Which of 9 crystals that contain tin has a formation energy of -0.3010 eV/atom, within 0.0100 eV/atom? The formation energy is calculated for one candidate at a time with r2SCAN-L in VASP.

For all candidates, the mean atomic mass is available before the search begins. The values are as follows.

| candidate | mean atomic mass (u) |
|---|---|
| NiCuPdSn (Pmmm) | 86.84 |
| AuPd2SnSb (P3m1) | 130.06 |
| CaCu2Sn2 (C2/m) | 80.92 |
| Au7Sn (Fm-3m) | 187.19 |
| Ag3Sn (Imm2) | 110.58 |
| CaCu2Sn2 (P4/nmm) | 80.92 |
| SrCaNi8Sn4 (I422) | 76.58 |
| Ag3Sn (Pmmn) | 110.58 |
| SnO2 (P6_322) | 50.24 |

The choice of candidates is guided by earlier results for crystals that contain tin: there, a higher mean atomic mass mostly comes with a higher formation energy. The first crystal to be calculated is CaCu2Sn2 (P4/nmm), and the result is -0.2781 eV/atom. To bring the value down, the next candidate should have a lower mean atomic mass. The choice is SrCaNi8Sn4, at 76.58 u, which gives -0.3072 eV/atom. This crystal is the one that was looked for, so the search ends here.